# A target minimum direct gap among crystals with the zinc-blende structure

Problem: which of 10 crystals with the zinc-blende structure has a minimum direct gap of 2.85 eV, within 0.20 eV? The minimum direct gap is calculated with r2SCAN+D3(BJ) in VASP 6.6.1, one candidate at a time. For each candidate, the mean nearest-neighbour distance is already available from previous calculations:

| candidate | mean nearest-neighbour distance (Å) |
|---|---|
| AlAs | 2.4472 |
| BeSe | 2.2248 |
| GaN | 1.9457 |
| BSb | 2.2664 |
| SnC | 2.1838 |
| CdSe | 2.6438 |
| BN | 1.5610 |
| GaSb | 2.6414 |
| InP | 2.5450 |
| MgS | 2.4353 |

The choice is guided by earlier results for crystals with the zinc-blende structure: in these, a larger mean nearest-neighbour distance mostly comes with a smaller minimum direct gap. The search begins with InP, which gives 1.12 eV. Since the value is below the target, we move to a smaller mean nearest-neighbour distance and take BSb, whose mean nearest-neighbour distance is 2.2664 Å. The result is 2.94 eV. The result is within the tolerance, so this is the crystal that was looked for.